**Matching a target minimum direct gap within a set of crystals that contain oxygen**

Which of 12 crystals that contain oxygen has a minimum direct gap of 6.262 eV (tolerance 0.200 eV)? Candidates are evaluated sequentially with PBEsol+D3(BJ) in SIESTA 5.4.2.

The candidates and their known mean atomic mass:

| candidate | structure | mean atomic mass (u) |
|---|---|---|
| In2O3 | R-3c | 55.53 |
| SiO2 | P3_121 | 20.03 |
| Ca2MgO3 | P-3m1 | 25.41 |
| ZnO | wurtzite | 40.69 |
| MgZn2O3 | P-3m1 | 33.84 |
| BaZnC2O6 | R-3m | 32.27 |
| MgSnO2 | P2_1/m | 43.75 |
| Mg2ZnCdO4 | Cm | 36.30 |
| SiO2 | P6_222 | 20.03 |
| MgCdS2O8 | Amm2 | 27.40 |
| GeSnO4 | Cmmm | 42.56 |
| SnSiO4 | Cmmm | 35.13 |

Among crystals that contain oxygen, previous calculations indicate that those with a higher mean atomic mass mostly have a smaller minimum direct gap, which is used to select the next candidate.

1. The search starts with MgSnO2: 2.131 eV.
2. The last value lies below the target. Moving to a lower mean atomic mass, SiO2 (P3_121) (20.03 u) is calculated, and 6.133 eV is obtained.

This crystal meets the criterion. The search ends after two runs.